### Volume per atom across crystals of space group Cm

This page tracks a search among 12 crystals of space group Cm. The goal is a volume per atom of 16.320 Å³, give or take 0.800 Å³. Candidates are calculated one by one with SevenNet-l3i5 in SevenNet 0.13.0. Known values of mean atomic mass for the candidates:

```
candidate,mean atomic mass (u)
Cr5Te3S5,62
HfSnSO3,63
MgZnSi2O6,24
AlIn4Sb5,110
Zn2SnO3,50
Ca2MgCd2HgO6,52
Cu2GeSe3,73
Zn3CuO4,40
AlIn4SbAs4,91
Ga2In2SbP3,73
HfTiNbVO8,42
Sc3Al2InN6,32
```

Earlier results for crystals of space group Cm show a trend. Those with a higher mean atomic mass mostly have a larger volume per atom. We use this to guide the choice.

Candidate 1 is Cu2GeSe3. It gives 22.422 Å³. This is too high. So we pick a crystal with a lower mean atomic mass: Ca2MgCd2HgO6, at 52 u. It gives 15.793 Å³. The result is close enough to the target. So this crystal is the one we wanted.